Which of the crystals of space group C222 has the desired maximum zone-centre phonon frequency without LO shift

This section searches 9 crystals of space group C222 for one with a maximum zone-centre phonon frequency without LO shift of 1037 cm⁻¹, to within 2 cm⁻¹. Candidates are calculated one at a time with rigid-ion Morse in LAMMPS 22 Jul 2025. Earlier calculations give the volume per atom for each candidate, as shown in the following table.

| candidate | volume per atom (Å³) |
|---|---|
| Si2SnO6 | 16.81 |
| Ge2SnO6 | 19.20 |
| TiGe2O6 | 17.78 |
| ZrGe2O6 | 20.22 |
| Zr2GeO6 | 23.80 |
| Ti2SnO6 | 20.71 |
| Si2GeO6 | 14.89 |
| Ti2GeO6 | 18.47 |
| TiSi2O6 | 15.52 |

Earlier results for crystals of space group C222 indicate that a larger volume per atom mostly goes together with a lower maximum zone-centre phonon frequency without LO shift. The choice of candidates was based on this.

The first calculation is made for Si2GeO6 and gives 1078 cm⁻¹.

The value exceeds the target, and the search therefore moves to a larger volume per atom. For TiGe2O6, with a volume per atom of 17.78 Å³, the result is 1038 cm⁻¹.

This value meets the target within the tolerance, so this crystal is the one being looked for.